The question was at which share of Na replaced by Li the density of NaCl (rock salt) came to 2.231 g/cm³, within 0.005 g/cm³. This was answered by PET-MAD-S 1.6+D3(BJ) calculations in UPET. Only the settings 0, 25, 50, 75 and 100 % were available for runs.

The first run, at 100 %, gave 2.161 g/cm³.

The first run had used a setting at one end of the range, and its result was too low. Only settings on one side were left, so 75 % came next. It gave 2.166 g/cm³.

Right direction, too short a step. Continued to 25 %: 2.228 g/cm³.

That met the target within the tolerance. The search was closed after three runs.